**Finding the share of Si replaced by Sn that gives SiGe (zinc blende) the wanted volume per atom**

At which share of Si replaced by Sn does the volume per atom of SiGe (zinc blende) come to 21.7 Å³, within 0.4 Å³? Calculations with PBEsol in GPAW answer this. You may choose from 0, 25, 50, 75 and 100 %, and no other settings are possible.

A first calculation at 50 % yields 24.7 Å³. The value is too high. One run alone does not tell the direction, so we try 25 % next and get 23.0 Å³.

The last two runs, joined by a straight line, point to about 6 %. At 0 %, the nearest setting available, the result is 21.5 Å³. With this, the result is within the tolerance and we stop after three runs.